## Search for a target effective electron mass among crystals that contain cadmium

This section searches 14 crystals that contain cadmium for an effective electron mass of 0.198 mₑ, with a tolerance of 0.010 mₑ. The effective electron mass of each candidate is computed in turn with GPAW 26.7.0 at the PBEsol level. From earlier calculations, the band gap of each candidate is known. The values are given in the following table.

| candidate | structure | band gap (eV) |
|---|---|---|
| Zn2CdSeS2 | P3m1 | 0.64 |
| Rb2CdI3Cl | Immm | 1.89 |
| Mg3Zn2CdO6 | P1 | 1.59 |
| Cd4HgS5 | P6_3mc | 0.59 |
| Cd4SiSnO8 | F-43m | 0.54 |
| MgCd2S3 | P3m1 | 1.49 |
| HfCd2GeO6 | R3 | 2.11 |
| ZnCd2Sn3O6 | Cm | 1.06 |
| CdSe2 | Pa-3 | 0.55 |
| ScAl3Cd2O8 | R-3m | 2.43 |
| Mg3Zn5Cd2Te10 | Pm | 1.12 |
| CdHgS2 | Pmc2_1 | 0.30 |
| Cd3TeSeS | Imm2 | 0.46 |
| AlCd2CuTe4 | I-42m | 0.82 |

The choice was guided by earlier results for crystals that contain cadmium, in which a larger band gap mostly comes with a larger effective electron mass.

1. CdSe2 is calculated first. Its effective electron mass is 0.379 mₑ.
2. The value exceeds the target. Next is CdHgS2, whose band gap is smaller, at 0.30 eV. The result is 0.044 mₑ.
3. From the last two results, a linear estimate gives roughly 0.41 eV for the band gap. The candidate left that comes nearest is Cd3TeSeS (0.46 eV). It gives 0.058 mₑ.
4. The result is too low, so a crystal with a larger band gap is chosen next: Cd4SiSnO8, with 0.54 eV. It gives 0.194 mₑ.

This crystal is therefore the one that was looked for.